For Bi4Te3S3 (single layer), I need the biaxial strain in its plane that brings the film height to 7.647 Å, within 0.010 Å. The runs use MACE-MPA-0 in MACE. I have no settings other than 0, +0.8, +1.6 and +2.4 % to work with.

I start at 0 %. It gives 7.802 Å. Since the first run sat at an extreme setting and gave too high a value, only one direction is left to search. The next run used +0.8 %. It gave 7.726 Å. A linear estimate gives about +1.63 %. I take +1.6 %, the nearest setting, and get 7.649 Å. This result is within the tolerance, so no further runs are needed.